Among 13 crystals that contain arsenic, one with a volume per atom of 41.0 Å³ (tolerance 0.5 Å³) is sought. The volume per atom is calculated candidate by candidate using MACE-MPA-0 in MACE. Known values of mean atomic mass for the candidates are as follows.

| candidate | mean atomic mass (u) |
|---|---|
| Lu2TaAsO8 (Cm) | 61.15 |
| Ga4AsN3 (Amm2) | 49.48 |
| Ga4AsN3 (Pmm2) | 49.48 |
| Al3Ga2BAs6 (P3m1) | 56.73 |
| Na3AsH6O7 (R3) | 15.41 |
| BaCoPdAs2 (I-4m2) | 90.51 |
| In2AsN (P-4m2) | 79.64 |
| AlAgAs2P2 (C2) | 57.77 |
| ZnSnAsP (P3m1) | 72.50 |
| CsCrAs2Te7 (C2) | 111.63 |
| Al3InAsP3 (Pmm2) | 45.45 |
| LiAsO3 (R-3c) | 25.97 |
| TaAsO4 (Pnna) | 53.31 |

Among crystals that contain arsenic, a higher mean atomic mass has mostly gone with a larger volume per atom in earlier results. The search uses this to pick the next candidate.

First, ZnSnAsP is calculated: 24.9 Å³. Too low, so BaCoPdAs2 is chosen next for its higher mean atomic mass of 90.51 u. Its result is 21.8 Å³. Contrary to the rule of thumb, BaCoPdAs2 takes the value further from the target. Evidently the mean atomic mass is not the only factor. As the result is too low, the search moves to a higher mean atomic mass, choosing CsCrAs2Te7 (111.63 u). This gives 40.7 Å³. That matches the target of 41.0 Å³, and the search stops after three runs.